Finding the pressure that gives La2BeSb2Te (P-6m2) a chosen lattice parameter a

Goal of this search: a lattice parameter a of 4.622 Å for La2BeSb2Te (P-6m2), with a tolerance of 0.010 Å. The setting varied is pressure. Calculations use r2SCAN+SOC in the unnamed plane-wave code. The choice of settings is fixed. Calculations can be done at 0, 1.5, 3 and 6 GPa, and at no other values.

We start at 0 GPa. The result is 4.784 Å. We know that pressure usually shortens the lattice parameters. The current value is too high. This points to 1.5 GPa as the next setting. The result is 4.699 Å. Next comes a linear estimate. The last two runs point to about 2.9 GPa. At 3 GPa, the closest setting, the result is 4.623 Å. That is close enough to 4.622 Å. The search stops after three runs.